Tuning the change in volume per atom of GaP (wurtzite) by pressure

The change in volume per atom of GaP (wurtzite) is to reach -1.9 %, within 0.1 %, by a suitable choice of pressure. Calculations with PBEsol in the unnamed code find it. Runs are possible only at 0.5, 1, 1.5 and 2 GPa.

We begin at 1.5 GPa and obtain -1.7 %. The value is above the target, but one point gives no direction. A second run at 1 GPa gives -1.1 %. The last step went the wrong way, so the next run is at 2 GPa, on the other side. It gives -2.2 %. Result: no setting found. The neighbours 1.5 GPa and 2 GPa bracket -1.9 %, both outside the tolerance, and 1.5 GPa comes closer, at -1.7 %. Interpolating linearly, -1.9 % would be reached at about 1.70 GPa.